Calculations with r2SCAN in GPAW were performed for one candidate at a time, in order to identify among 12 films that contain mercury one whose electron affinity is 4.48 eV, within 0.05 eV. Earlier calculations have provided the band gap for each candidate. These values are given below.

```
candidate,crystal structure,film,band gap (eV)
CdHgS2(100),Pca2_1,7.2 Å,1.673
Mg3HgSe2S2(11-20),P3m1,4.1 Å,2.994
ZnHgSe2(11-20),R3m,10.4 Å,1.244
Cd2HgS3(11-20),P3m1,8.3 Å,1.650
CdHg4S5(100),Imm2,8.3 Å,1.200
MgHg2Te2S(11-20),P3m1,8.9 Å,1.462
KHgS(001),C2/m,14.2 Å,1.401
MgHgSe2(11-20),R3m,6.4 Å,1.815
HgP4(010),P2_1/c,15.6 Å,0.716
Hg2TeS(11-20),R3m,4.4 Å,1.569
MgCdHgTe3(010),Imm2,9.2 Å,1.703
HgPbS2(11-20),R3m,8.2 Å,1.701
```

Among films that contain mercury, a larger band gap has been found in earlier results to go mostly with a smaller electron affinity, and the choice of candidates was guided accordingly.

The first candidate is CdHgS2(100), whose electron affinity was calculated as 4.37 eV.

A crystal with a smaller band gap was needed after this low value, and Hg2TeS(11-20), at 1.569 eV, was calculated, giving 3.92 eV.

For Hg2TeS(11-20), the value departed from the target, showing that the band gap is not all that matters. The search went on. A crystal with a smaller band gap was needed after this low value, and CdHg4S5(100), at 1.200 eV, was calculated, giving 4.69 eV.

A straight line through the last two results places the target at a band gap of about 1.301 eV. Of the remaining candidates, ZnHgSe2(11-20) comes nearest (1.244 eV), and it gave 4.48 eV.

The result matches the target of 4.48 eV, and the search among the crystals was ended.